Screening crystals of space group P6/mmm for a given elastic constant C44

The aim is to find, among 10 crystals of space group P6/mmm, one with an elastic constant C44 of 122 GPa, within 10 GPa. Candidates are calculated one after the other with PBEsol in Quantum ESPRESSO. Each candidate has a volume per atom from earlier calculations. These are listed below.

```
candidate  volume per atom (Å³)
LaCu2                     19.74
ZrB2                      10.08
YRu3B2                    12.84
NaZn2                     17.79
LaH2F                     17.16
TiB2                       8.38
WO3                       15.06
BaPd5                     18.82
WSe3                      31.71
Zr                        22.19
```

The choice of the next candidate follows a trend from earlier results for crystals of space group P6/mmm: where the volume per atom is larger, the elastic constant C44 is mostly lower.

1. For TiB2, the first candidate, the elastic constant C44 is 276 GPa.
2. Above target, so the next candidate is NaZn2, with a larger volume per atom of 17.79 Å³. It gives 19 GPa.
3. A straight line through the last two results puts the target at a volume per atom of about 14.02 Å³. Of the remaining candidates, WO3 comes nearest (15.06 Å³) and gives 59 GPa.
4. By a linear estimate, the target corresponds to a volume per atom of about 10.76 Å³. Among the remaining crystals, ZrB2 at 10.08 Å³ is closest. It gives 265 GPa.
5. Linear estimate from the last two results: a volume per atom of about 13.54 Å³. The closest remaining candidate is YRu3B2, at 12.84 Å³. Result: 128 GPa.

The crystal meets the criterion, so no further candidate is needed. Total: five runs.